## Finding a crystal with a given maximum zone-centre phonon frequency without LO shift among crystals that contain yttrium

Among 13 crystals that contain yttrium, the task is to identify a crystal whose maximum zone-centre phonon frequency without LO shift equals 3649.97 cm⁻¹ within 20.00 cm⁻¹. Each candidate in turn is calculated with PBEsol in VASP.

Earlier calculations give the volume per atom for each candidate, as shown in the following table.

| candidate | volume per atom (Å³) |
|---|---|
| YGaP2 (P-4m2) | 25.0 |
| LuYH6O6 (P-6) | 8.2 |
| YAlAsP (Pmm2) | 26.3 |
| YZn5 (P6/mmm) | 16.2 |
| Na3CaYTe4 (P-43m) | 37.4 |
| Y3GaN4 (P-43m) | 16.1 |
| YGaIn2O6 (P-6m2) | 13.1 |
| Y2AlGaN4 (I-4) | 12.8 |
| YScIn2N4 (P4mm) | 12.7 |
| Y2In3N5 (I4/mmm) | 13.3 |
| Y3Zn2Pd (P4/mmm) | 21.4 |
| YAgSO (P3m1) | 21.8 |
| KYSO (Pmm2) | 26.2 |

Earlier results suggest a useful rule for crystals that contain yttrium: where the volume per atom is larger, the maximum zone-centre phonon frequency without LO shift is mostly lower. The search followed this rule in choosing candidates. The first candidate is YGaIn2O6, and its maximum zone-centre phonon frequency without LO shift comes out as 681.77 cm⁻¹. As this is below the target, the next candidate is YScIn2N4, whose volume per atom of 12.7 Å³ is smaller. Its calculation yields 605.12 cm⁻¹. For YScIn2N4, the value moved away from the target rather than towards it. The volume per atom therefore does not determine the outcome on its own, and the search goes on. With the result too low, LuYH6O6 is chosen next for its smaller volume per atom of 8.2 Å³. It gives 3650.48 cm⁻¹. This crystal is therefore the one that was sought, found after three runs.